Which of 12 crystals of three elements has an exciton binding energy of 2.7 eV, within 0.1 eV? Candidates are calculated one after another with HSE06+BSE in VASP. Prior to these calculations, the structures had been relaxed with HSE06. Values of refractive index at 589 nm with excitons already calculated for the candidates are collected in the following table.

```
candidate  structure  refractive index at 589 nm, with excitons
InAsO3           R3m                                      2.037
SiC3N4            Pm                                      2.363
ScVO4       I4_1/amd                                      2.302
ZrSiO4      I4_1/amd                                      2.036
NbBiO4        I4_1/a                                      2.611
SrWO4         I4_1/a                                      1.938
MgTiO3           R-3                                      2.217
CaPb3F8        Pm-3m                                      1.941
BaTiO3          Amm2                                      2.377
SrZrO3          R-3c                                      2.117
Li2CO3      P6_3/mcm                                      1.723
SrTiO3        I4/mcm                                      2.487
```

For crystals of three elements, earlier calculations indicate that the exciton binding energy is mostly smaller where the refractive index at 589 nm with excitons is higher. Candidates are selected with this in mind.

MgTiO3 is calculated first, giving 1.0 eV. Too low. A lower refractive index at 589 nm with excitons is chosen next, that of Li2CO3 (1.723), which yields 2.8 eV. This crystal is therefore the one that was sought, and the search ends.